The question is which of 12 sheets that contain chlorine has an ionisation energy of 6.8 eV, to within 0.1 eV. Candidates are calculated one after the other with PBEsol+D3(BJ) in GPAW. The geometries used here come from an earlier relaxation with PBE+D3(BJ). The starting point is the band gap of each candidate, taken from earlier calculations. The table lists them.

| candidate | form | band gap (eV) |
|---|---|---|
| LiBiCl4 | 2 layers | 2.76 |
| MgZnCl4 | 3 layers | 4.25 |
| CaCdCl4 | 2 layers | 3.85 |
| Cd3HgBr3Cl5 | single layer | 2.71 |
| AlCl3 | 3 layers | 5.16 |
| ZnCdCl4 | 2 layers | 3.88 |
| GaTeCl | 3 layers | 2.19 |
| Cd2HgCl6 | 2 layers | 2.74 |
| MgCdCl4 | 3 layers | 3.88 |
| Mg2BrCl3 | 2 layers | 5.43 |
| LiBiBr2Cl2 | 5 layers | 2.50 |
| Bi2BrClO2 | 2 layers | 2.21 |

In sheets that contain chlorine, the ionisation energy has mostly increased with the band gap in earlier results. The search relies on this tendency when choosing candidates.

For the first candidate, ZnCdCl4, the ionisation energy is 7.9 eV. Since the result is too high, a candidate with a smaller band gap is chosen. GaTeCl has a band gap of 2.19 eV and gives 6.3 eV. A linear estimate from the last two results places the target near a band gap of 2.72 eV. The closest remaining candidate is Cd3HgBr3Cl5, at 2.71 eV. Its result is 7.4 eV. The last two results define a straight line that meets the target at a band gap near 2.43 eV. The candidate LiBiBr2Cl2, with 2.50 eV, comes closest. The calculation gives 6.8 eV. It meets the target of 6.8 eV within the tolerance. The search ends after four runs.